# Target minimum direct gap: a search over crystals that contain magnesium

Target: a minimum direct gap of 1.074 eV, within 0.080 eV. Candidates: 8 crystals that contain magnesium. Each is calculated with PBEsol in GPAW with local orbitals, one at a time. Before these calculations, all structures had been relaxed with r2SCAN. For each candidate, the mean atomic mass is known in advance. The values are:

| candidate | structure | mean atomic mass (u) |
|---|---|---|
| MgZnHgS3 | P3m1 | 64 |
| MgSc4ZnSe8 | F-43m | 64 |
| MgHgSe2 | R3m | 96 |
| Mg2ZnO3 | P-6m2 | 27 |
| Mg2Cd2Te2SeS | Pmm2 | 80 |
| MgS | P6_3mc | 28 |
| Mg2Zn2Se3S | Pm | 56 |
| MgPbS2 | P3m1 | 74 |

The choice is guided by earlier results for crystals that contain magnesium. In these, the minimum direct gap is mostly smaller where the mean atomic mass is higher.

MgHgSe2 is calculated first. The minimum direct gap is 0.181 eV. The result falls short of the target. We move to MgPbS2, with a lower mean atomic mass of 74 u, and get 1.704 eV. From a straight line through the last two points, the target lies near a mean atomic mass of 83 u. We take Mg2Cd2Te2SeS, at 80 u, and get 1.023 eV. This crystal matches the target. No further candidates are needed.